Our goal is a crystal with a maximum zone-centre phonon frequency without LO shift of 668 cm⁻¹, within 20 cm⁻¹, among 8 crystals that contain magnesium. With MACE-MPA-0 in MACE 0.3.16, we calculate one candidate at a time until we find one. From earlier calculations we know the mean nearest-neighbour distance of each candidate, and these values are collected in the table that follows.

| candidate | mean nearest-neighbour distance (Å) |
|---|---|
| Mg4PbAs2P2 (P4/mmm) | 2.6171 |
| Mg2Pb4TeSe4S (Amm2) | 2.8037 |
| Mg2Zn3CdO6 (Cm) | 2.0064 |
| Mg2ZnHg3O6 (C2/m) | 2.0442 |
| La2MgHfO6 (R-3) | 2.1392 |
| Mg2GeO4 (P-3m1) | 1.8718 |
| Mg2SnO4 (P-3m1) | 2.0035 |
| Mg4TeSe3 (R3m) | 2.6219 |

Among crystals that contain magnesium, earlier results show that the maximum zone-centre phonon frequency without LO shift is mostly lower when the mean nearest-neighbour distance is larger, which gives us a sensible order in which to test the candidates.

1. The first candidate is Mg2ZnHg3O6, and the calculation gives 626 cm⁻¹.
2. Because the value is below the target, we look for a smaller mean nearest-neighbour distance and take Mg2SnO4 (2.0035 Å). Its result is 673 cm⁻¹.

That makes this crystal the one sought, and no further candidates need to be checked.